Adjustment of biaxial strain in the (001) plane to obtain a given maximum zone-centre phonon frequency without LO shift in ZrO2 (P4_2/mnm)

The search described here concerns the biaxial strain in the (001) plane at which the maximum zone-centre phonon frequency without LO shift of ZrO2 (P4_2/mnm) attains 731 cm⁻¹, allowing a deviation of 3 cm⁻¹. It relies on calculations with PBE, run in SIESTA 5.4.2. Only the settings 0, +1.2, +2.4 and +3.6 % are accessible to calculation.

The first run, at 0 %, gives 754 cm⁻¹. At the limit of the range the value obtained was higher than required. The search therefore moves inward to +1.2 %, for which the calculation gives 732 cm⁻¹. The result is therefore close enough to the target of 731 cm⁻¹, and the search ends after two runs.